Among 11 point defects in crystals that contain indium, the aim is one with a defect formation energy of -2.8 eV, give or take 0.3 eV. The defect formation energy is calculated with SevenNet-l3i5 in SevenNet for one candidate after another.

For every candidate, the outward shift of the neighbours is known from previous calculations:

```
candidate   crystal structure                                                     defect  mean outward shift of neighbours (Å)
AlIn5N6                  P3m1          Al-on-In antisite (site 5 of 5), cell of 36 atoms                                 -0.22
YScInN3                  P3m1                               In vacancy, cell of 23 atoms                                  0.12
In8As7P                 I-42m           P-on-As antisite (site 2 of 3), cell of 32 atoms                                 -0.07
Al4InSb5                  R3m                 Al vacancy (site 4 of 4), cell of 29 atoms                                 -0.50
Al3InAs3P                Amm2                        As-on-In antisite, cell of 32 atoms                                 -0.10
KInS2                    R-3m                         In-on-K antisite, cell of 28 atoms                                 -0.01
Sc2AlInO6                  R3                  O vacancy (site 1 of 2), cell of 39 atoms                                  0.07
Al2InN3                Cmc2_1                        Al-on-In antisite, cell of 48 atoms                                 -0.21
Al5InN6                    Cm                 Al vacancy (site 5 of 5), cell of 35 atoms                                  0.31
Sc2AlIn3N6                 Pm  N vacancy (next to 2 Al, 3 In and 1 Sc), cell of 23 atoms                                  0.01
GaIn3As2P2               P3m1       As vacancy (next to 1 Ga and 3 In), cell of 31 atoms                                 -0.35
```

Earlier results for point defects in crystals that contain indium show that those with a larger outward shift of the neighbours mostly have a higher defect formation energy as well, which helps guide the choice.

A calculation for the As-on-In antisite in Al3InAs3P opens the search and yields 1.1 eV. Too high, then. Next is the Al-on-In antisite in AlIn5N6, whose outward shift of the neighbours of -0.22 Å is smaller, and it yields -2.8 eV. This crystal fits, and the search ends here.